In this exercise we look for the biaxial strain in the (0001) plane at which In4SbP2N (R3m) has a mean nearest-neighbour distance of 2.4467 Å, within 0.0006 Å. The calculations are done with WC in SIESTA. In this exercise the calculations can be carried out only at the settings -0.5, 0, +0.5 and +1 %, so the answer must be chosen from among these values.

We begin at 0 % and obtain 2.4508 Å.

At this stage the value is too high. It is known that stretching a crystal usually moves its atoms apart, and so the setting -0.5 % should bring the value closer to the target. The run gives 2.4471 Å. Since this is close enough to the target of 2.4467 Å, no further runs are needed.